Selecting among crystals of two elements by Young's modulus

Which of 12 crystals of two elements reaches a Young's modulus of 97.8 GPa, within 10.0 GPa? Candidates are calculated one after another with LDA in Quantum ESPRESSO.

Earlier calculations give the volume per atom for each candidate:

```
candidate           volume per atom (Å³)
CdTe (rock salt)                   25.93
AlN (zinc blende)                  10.28
BeH2 (rutile)                       5.42
InN (rock salt)                    12.17
CdF2 (fluorite)                    12.47
SrTe (rock salt)                   34.74
TiIr3 (Cu3Au type)                 13.82
MgH2 (rutile)                       9.71
MgSe (rock salt)                   19.60
YZn (CsCl type)                    20.90
LaCd (CsCl type)                   27.78
CdO (rock salt)                    12.56
```

Earlier results for crystals of two elements show that those with a larger volume per atom mostly have a lower Young's modulus. This guides the choice of the next candidate.

1. SrTe is calculated first and gives 59.4 GPa.
2. The result is below target. Next is LaCd, with a smaller volume per atom of 27.78 Å³, giving 48.5 GPa.
3. The rule of thumb fails for LaCd: its result is further from the target. Factors besides volume per atom play a part. CdTe follows, chosen for its smaller volume per atom of 25.93 Å³. Result: 67.3 GPa.
4. A straight-line estimate gives a volume per atom of about 22.93 Å³. Of the remaining candidates, YZn at 20.90 Å³ is nearest. Result: 91.7 GPa.

The target is met within the tolerance, and this crystal ends the search.